Aim: among 10 crystals of space group Imm2 that contain arsenic, find one with a density of 4.24 g/cm³, within 0.07 g/cm³. Candidates are calculated one by one with MACE-MPA-0+D3(BJ) in MACE 0.3.16. Known mean atomic mass of the candidates:

| candidate | mean atomic mass (u) |
|---|---|
| AlGa2As2P | 57.87 |
| Al3As2P | 43.63 |
| In5Sb2As2P | 99.84 |
| Al2InAs3 | 65.59 |
| In3SbAsP | 95.35 |
| AlIn4As5 | 86.09 |
| Al2GaAs2P | 50.75 |
| GaIn4As4P | 85.97 |
| GaIn4SbAs4 | 95.05 |
| In5SbAs2P2 | 90.77 |

Since a higher mean atomic mass has mostly meant a higher density for crystals of space group Imm2 that contain arsenic in earlier results, the next candidate is picked by its mean atomic mass.

First up is AlIn4As5, at 5.22 g/cm³.

The result is too high. Next comes AlGa2As2P, whose mean atomic mass is lower (57.87 u). It gives 4.39 g/cm³.

Linear estimate: a mean atomic mass of about 52.77 u. Nearest remaining candidate Al2GaAs2P (50.75 u), result 3.85 g/cm³.

Search closed without a match. The results so far and the search rule place the wanted crystal at a mean atomic mass between 50.75 u and 57.87 u, but none of the untried candidates falls in that range. The closest result was that of AlGa2As2P, at 4.39 g/cm³.